## Finding a target formation energy in crystals of space group Pm

We search 10 crystals of space group Pm for one with a formation energy of -0.491 eV/atom, within 0.020 eV/atom. Each candidate is calculated separately with LDA in SIESTA 5.4.2. We already have the mean nearest-neighbour distance of every candidate from earlier calculations. The table shows them.

| candidate | mean nearest-neighbour distance (Å) |
|---|---|
| Ge2Sn2Se3S | 2.650 |
| CoPd3Si3Ge | 2.357 |
| Mg2Zn4GaIn3O12 | 1.969 |
| HfTi3Si4 | 2.476 |
| Ga2In2As3P | 2.452 |
| NiPdIr2Si3Ge | 2.371 |
| Cd2Sn2Se3S | 2.759 |
| HgSnPb2Te3Se | 2.892 |
| Nb2Bi2TeSe7 | 2.627 |
| Ga2In6Te3Se5 | 2.628 |

Among crystals of space group Pm, mean nearest-neighbour distance and formation energy mostly rise together: a larger mean nearest-neighbour distance tends to mean a higher formation energy. This guides our choice.

1. The search begins with HfTi3Si4. The result is -0.871 eV/atom.
2. Since the result is too low, the next candidate has a larger mean nearest-neighbour distance: Ge2Sn2Se3S, at 2.650 Å, giving -0.400 eV/atom.
3. A straight line through the last two results puts the target at a mean nearest-neighbour distance of about 2.616 Å. Of the remaining crystals, Nb2Bi2TeSe7 comes nearest (2.627 Å). It gives -0.476 eV/atom.

Nb2Bi2TeSe7 meets the target with -0.476 eV/atom. The search took three runs.